Question: at which pressure does the lattice parameter c of Na3Sb (Pmm2) reach 5.724 Å, within 0.020 Å? We answer this with r2SCAN calculations in VASP 6.6.1. Runs can be done at 0, 1, 2 and 4 GPa and nowhere else. Any answer has to come from one of these settings.

We start at 2 GPa. The result is 5.867 Å. The last result is too high. The relevant physics is that pressure usually shortens the lattice parameters. 4 GPa lies on the side this suggests. Its result is 5.711 Å.

This matches 5.724 Å within the tolerance. No further runs are needed. Interpolated between the runs, the setting for exactly 5.724 Å is about 3.83 GPa.